Search among films with (100) faces for a set ionisation energy

We search 12 films with (100) faces for an ionisation energy of 6.15 eV, allowing 0.10 eV. The ionisation energy of each candidate is computed separately with r2SCAN in VASP. Earlier calculations give the band gap of each candidate:

| candidate | crystal structure | film | band gap (eV) |
|---|---|---|---|
| Rb2SiI5Br(100) | I4mm | 15.8 Å | 0.7 |
| TiGeO4(100) | P-42_1m | 9.1 Å | 2.5 |
| Zn3Se2S(100) | Cmc2_1 | 11.7 Å | 2.6 |
| Al2InP3(100) | Imm2 | 5.9 Å | 0.9 |
| La2SbTe3(100) | P4/nmm | 8.8 Å | 0.4 |
| SiC(100) | Pmma | 9.0 Å | 0.3 |
| Li2GePbS4(100) | I-42m | 9.7 Å | 2.2 |
| ThSO(100) | P4/nmm | 3.9 Å | 3.7 |
| KAgSb2S4(100) | C2 | 10.2 Å | 1.7 |
| Al2Ga3Sb4As(100) | Imm2 | 8.6 Å | 0.8 |
| TiWO5(100) | Pmn2_1 | 5.7 Å | 2.0 |
| K2S3(100) | Cmc2_1 | 3.6 Å | 2.3 |

For films with (100) faces, earlier results link a larger band gap to a higher ionisation energy in most cases. Candidates are picked with this in mind.

Starting with SiC(100), we obtain 4.42 eV.

The value is short of the target, so we pick KAgSb2S4(100), whose band gap is larger at 1.7 eV. The calculation gives 5.13 eV.

From the last two results, a linear estimate points to a band gap of roughly 3.7 eV. Among those left, ThSO(100) is closest with 3.7 eV. It returns 6.80 eV.

A straight line through the last two results puts the target at a band gap of about 2.9 eV. Of the remaining candidates, Zn3Se2S(100) comes nearest (2.6 eV), and it gives 6.18 eV.

With this, the crystal that was looked for is found.